We looked for a crystal with a formation energy of -1.4820 eV/atom, within 0.0600 eV/atom, among 10 crystals of space group Fm-3m. Each candidate was calculated in turn with PBEsol in GPAW. Previous calculations supplied the mean nearest-neighbour distance of all candidates, which are set out in the following table.

<table>
<tr><th>candidate</th><th>mean nearest-neighbour distance (Å)</th></tr>
<tr><td>Sr2NiWO6</td><td>2.0950</td></tr>
<tr><td>CsGaCl3</td><td>2.6869</td></tr>
<tr><td>Sr2RuBiO6</td><td>2.1684</td></tr>
<tr><td>K2MgZnF6</td><td>2.1603</td></tr>
<tr><td>ZrVCl6</td><td>2.4138</td></tr>
<tr><td>V2SnPbO6</td><td>2.0810</td></tr>
<tr><td>KYSn2O6</td><td>2.1743</td></tr>
<tr><td>K2SeBr6</td><td>2.8089</td></tr>
<tr><td>TiAlBi2O6</td><td>2.0661</td></tr>
<tr><td>Na3ScF6</td><td>2.1995</td></tr>
</table>

The selection was guided by earlier results for crystals of space group Fm-3m, in which the formation energy was mostly higher where the mean nearest-neighbour distance was larger.

The search began with V2SnPbO6, which gave -1.8772 eV/atom. The result fell short of the target, and a candidate with a larger mean nearest-neighbour distance was chosen, KYSn2O6 at 2.1743 Å. This gave -1.9810 eV/atom. With KYSn2O6, the search moved away from the target, contrary to the rule of thumb. The mean nearest-neighbour distance clearly did not account for everything, and the search continued. Since the result was too low, the search moved to Na3ScF6, a crystal with a larger mean nearest-neighbour distance of 2.1995 Å. Its value was -3.1477 eV/atom. The result for Na3ScF6 moved away from the target, against the rule of thumb, so the mean nearest-neighbour distance was not all that counted. The search went on. Since the result was too low, the search moved to K2SeBr6, a crystal with a larger mean nearest-neighbour distance of 2.8089 Å. Its value was -1.0668 eV/atom. A straight line through the last two results put the target at a mean nearest-neighbour distance of about 2.6873 Å. Of the candidates left, CsGaCl3 came nearest, at 2.6869 Å, and it gave -1.5024 eV/atom. With this, the crystal in question had been found, and the search concluded.